We want to find the thickness of a film with (11-20) faces that brings the ionisation energy of Zn2SeS (P3m1) to 6.98 eV, with a tolerance of 0.02 eV, using PBE0+D3(BJ)-ATM calculations in the unnamed plane-wave code. We start from structures that had already been relaxed with r2SCAN. Only the settings 3.9, 5.8, 7.8 and 9.7 Å are open to calculation, so the search proceeds over this list alone.

Our first run is made at 3.9 Å, and it gives 7.17 eV. The value from the first run, made at an extreme setting, is too high. Because no setting lies further out on that side, the search must turn toward the others, and the next run, with 7.8 Å, gives 6.97 eV. That is close enough to 6.98 eV to meet the tolerance, and the search is therefore finished.